In this example, the question is which of 12 crystals that contain nitrogen has a band gap of 5.56 eV, within 0.20 eV. We calculate the band gap for one candidate at a time, using MS2 in GPAW 26.7.0.

Here is the mean nearest-neighbour distance of every candidate, taken from earlier calculations:

```
candidate    structure  mean nearest-neighbour distance (Å)
AlN        zinc blende                               1.8958
GaN           wurtzite                               1.9715
Be2InN2Cl        P-6m2                               1.9624
GaAlN2          P4/mmm                               2.0768
AlN           wurtzite                               1.8916
ScIn3N4          P-43m                               2.1248
BN            wurtzite                               1.5570
ScN           P6_3/mmc                               2.1461
InN           wurtzite                               2.1579
Ti3CN2           P-3m1                               2.1268
GaInN2            P3m1                               2.0147
InBN2            P-4m2                               1.7739
```

What do earlier results for crystals that contain nitrogen tell us? Mostly, a larger mean nearest-neighbour distance goes together with a smaller band gap, and we will let this guide the choice.

The first candidate is GaN, and its band gap comes out as 1.79 eV.

Because the result is too low, we choose BN, whose mean nearest-neighbour distance of 1.5570 Å is smaller. Its result is 5.70 eV.

Here we have found the crystal we wanted, after two runs.